**Effective hole mass target across crystals that contain nitrogen**

Target: effective hole mass of 0.367 mₑ, tolerance 0.020 mₑ, among 8 crystals that contain nitrogen. Effective hole mass is computed per candidate, using PBEsol in VASP 6.6.1. For each candidate, band gap is already known from earlier calculations:

| candidate | band gap (eV) |
|---|---|
| Y2Sc4GaInN8 (Fmm2) | 0.62 |
| Sc9Al2InN12 (C2/m) | 0.40 |
| ScAlB2N4 (P-42m) | 2.02 |
| TiSi5N8 (F-43m) | 3.13 |
| In2B3N5 (C2) | 2.07 |
| TaPbNO2 (P4/mmm) | 0.34 |
| ScAl2In3N6 (C2) | 1.68 |
| InB5N6 (P31m) | 4.29 |

Guide for the selection: in earlier results for crystals that contain nitrogen, band gaps and effective hole masses mostly rise together.

First candidate: InB5N6. Effective hole mass: 0.964 mₑ. The result is above target, so In2B3N5, with a smaller band gap of 2.07 eV, is next. It gives 0.929 mₑ. This is too high, so a crystal with a smaller band gap comes next: TaPbNO2, whose band gap is 0.34 eV. It gives 0.302 mₑ. Line through the last two results: band gap ≈ 0.52 eV. Nearest candidate left is Y2Sc4GaInN8 at 0.62 eV. It gives 0.372 mₑ. Target met. This crystal ends the search after four runs.